Calculations with SevenNet-l3i5 in SevenNet determine at which share of Sc replaced by Al the lattice parameter b of Sc3InN4 (Cmmm) comes to 8.8492 Å within 0.0300 Å. The available settings are limited to 0, 33.3, 66.7 and 100 %.

We start at 66.7 % and obtain 8.7585 Å.

The result lies below the target, so we probe 33.3 % to see which way the value moves. This run gives 8.9312 Å. None of the available settings gives a result within the tolerance. The results for the neighbours 33.3 % and 66.7 % enclose the target of 8.8492 Å, and 33.3 % lies nearest with 8.9312 Å. Interpolating linearly between them gives roughly 49 % for the target.